For Al3Ni5 (Cmmm), which biaxial strain in the (001) plane gives a volume per atom of 10.749 Å³ within 0.020 Å³? Calculations with LDA in CP2K decide. Runs can be made only at -3, -2, -1 and 0 %.

First result, at -3 %, is 10.518 Å³. Result so far: too low. Known relation: stretching a crystal usually gives it more volume. Next setting accordingly: -1 %. Value: 10.754 Å³. The result lies within the tolerance around the target 10.749 Å³. The search stops after two runs. For exactly 10.749 Å³, interpolation between runs points to about -1.04 %.